Screening of crystals that contain indium for a specified band gap

Which of the 11 crystals that contain indium has a band gap of 2.06 eV, within 0.06 eV? To answer this, candidates were calculated one after another with HSE06@PBE in GPAW 26.7.0. The structures were not relaxed in this step but had already been optimised with PBEsol. The mean atomic mass, which is already known for every candidate, is listed below.

```
candidate,structure,mean atomic mass (u)
In5SbP4,I-4,82.0
Ga3In2N5,C2,50.9
Al3InSn2O8,Cm,40.1
InGaZnO4,R3m,44.8
AlGa3In2N6,P3m1,45.8
Al3InAs2P2,I2_12_12_1,50.9
Ga2In3P5,Imm2,63.9
Al2GaInN4,P-42m,36.8
Al2Ga2InP5,Pm,46.3
LiInS2,R3m,46.5
RbInTe2,I4/mcm,113.9
```

Earlier data for crystals that contain indium suggest that the mean atomic mass and the band gap vary in opposite directions: where the mean atomic mass is higher, the band gap is mostly smaller. The choice of candidates followed this pattern. Ga2In3P5 was calculated first, with a band gap of 1.72 eV. With the result below the target, the search moved to Ga3In2N5, whose mean atomic mass is lower at 50.9 u, and obtained 1.74 eV. To raise the value, a candidate with a lower mean atomic mass was selected. Al3InSn2O8, with 40.1 u, gave 2.10 eV. As the value lies within the tolerance, this is the crystal sought, found after three runs.